The aim is to find the strain along [1-100] under uniaxial stress that brings the minimum direct gap of W4Te7Se (P3m1) to 0.75 eV, with a tolerance of 0.01 eV. Runs were done with rev-vdW-DF2 in VASP. Calculations can be carried out at -3, -2, -1 and 0 % only.

A first calculation was made at 0 %, giving 0.66 eV. The first run was made at an extreme of the available settings, and its result was too low. Only settings on one side therefore remain, so -1 % was tried next. This gave 0.71 eV.

A straight line through the last two runs reaches the target at about -1.8 %. The nearest available setting is -2 %, which gives 0.75 eV. The target of 0.75 eV is thus met within tolerance, and the search stops here.

The table below lists every run mentioned above, in the sequence in which the runs were made.

```
strain (%)  minimum direct gap (eV)
0                              0.66
-1                             0.71
-2                             0.75
```